### Choice of pressure for a target lattice parameter a in CaF2 (fluorite)

For CaF2 (fluorite) I look for the pressure that brings the lattice parameter a to 5.2771 Å within 0.0100 Å. The runs are PET-OMAD-S calculations done in UPET. I can only run calculations at the following settings: 0, 4, 8 and 16 GPa.

I start at 0 GPa and obtain 5.4191 Å.

The value so far is too high. Since pressure usually shortens the lattice parameters, I move to 8 GPa, which gives 5.2802 Å.

This is within the tolerance, so I stop here.